Which of 13 films that contain zinc has an ionisation energy of 6.1 eV, within 0.1 eV? To answer this, the ionisation energy is computed for each candidate in turn, with PBEsol in VASP. For each candidate, the band gap has been determined in earlier calculations:

```
candidate         crystal structure                     film  band gap (eV)
Zn5SeS4(100)                   Imm2                    3.8 Å          2.760
Ba3Zn6As4P2(101)                  –   12 Å, P at the surface          0.399
Zn4CdSe4S(100)                 Imm2                    8.0 Å          1.849
Zn2TeS(10-10)                     –    7 Å, S at the surface          1.788
ZnCdTeSe(11-20)                 R3m                    4.3 Å          2.077
ZnBeCdSe3(11-20)               P3m1                    7.9 Å          1.967
LaZnAgAs2(11-20)               P3m1                    8.6 Å          0.715
Mg2Zn3Te5(010)                  R3m                    6.6 Å          1.944
MgZnHgTe3(11-20)               P3m1                    4.5 Å          2.035
ZnSe(10-10)                       –  10 Å, Se at the surface          1.699
Zn2SeS(11-20)                   R3m                    3.9 Å          2.645
Zn4CdSeS4(11-20)                R3m                    5.8 Å          2.131
Mg3ZnSe4(11-20)                R-3m                    3.8 Å          2.828
```

Previous results for films that contain zinc show band gap and ionisation energy rising together in most cases, those with a larger band gap having a higher ionisation energy. This was used to direct the search. The first candidate is ZnSe(10-10), with a calculated ionisation energy of 5.6 eV. Since the result is too low, Zn4CdSeS4(11-20) is chosen next for its larger band gap of 2.131 eV. Its calculated value is 5.9 eV. By a straight line through the last two points, the target corresponds to a band gap of about 2.419 eV. Zn2SeS(11-20), with 2.645 eV, is the closest of the remaining crystals and gives 5.9 eV. The value falls short of the target. The next candidate therefore has a larger band gap: Mg3ZnSe4(11-20), at 2.828 eV, which gives 6.4 eV. A linear estimate based on the two most recent results suggests a band gap near 2.718 eV. Calculated next is Zn5SeS4(100), the nearest remaining at 2.760 eV, giving 6.0 eV. This crystal is therefore the one sought.